Candidates are calculated one after another until one has a density of 4.66 g/cm³, within 0.30 g/cm³. The pool holds 12 crystals of three elements. The method is WC in SIESTA 5.4.2.

The candidates and their known mean atomic masses are listed below.

| candidate | mean atomic mass (u) |
|---|---|
| NaAgAs (P6_3/mmc) | 69 |
| Rb4Au7Sn2 (R-3m) | 151 |
| WMoSe6 (P4mm) | 94 |
| Nb2WMo (Pmm2) | 116 |
| TiMo3N4 (P2/m) | 49 |
| Li2AgPb (F-43m) | 82 |
| Al5GaN6 (P31m) | 24 |
| La8SnPb5 (I-4) | 162 |
| KNaO (half-Heusler) | 26 |
| TaVC2 (R-3m) | 64 |
| Pt2SiGe (P2_1/c) | 123 |
| Ge5Sn2S7 (C2/m) | 59 |

The choice of candidate follows a rule for crystals of three elements. In earlier results, a higher mean atomic mass mostly came with a higher density.

The first candidate is KNaO. Its density comes out as 2.39 g/cm³. The target is higher. Hence Ge5Sn2S7 is tried, whose mean atomic mass is higher at 59 u. Its value is 4.65 g/cm³. This crystal is the one that was looked for.